**WSi2 (I4/mmm): adjusting compressive stress along z to obtain a required shortest interatomic distance**

This brief records a search for the compressive stress along z that brings the shortest interatomic distance of WSi2 (I4/mmm) to 2.588 Å, to within 0.002 Å, using r2SCAN as implemented in the unnamed code. Results can be obtained at -8, -2, -0.5, 0 and 0.5 GPa. Intermediate or additional settings are not available.

At 0 GPa, the initial calculation yields 2.577 Å. Being too low, the result calls for a second run to establish the direction. At -2 GPa, the value is 2.587 Å. This meets the target within the tolerance. The search concludes after two runs.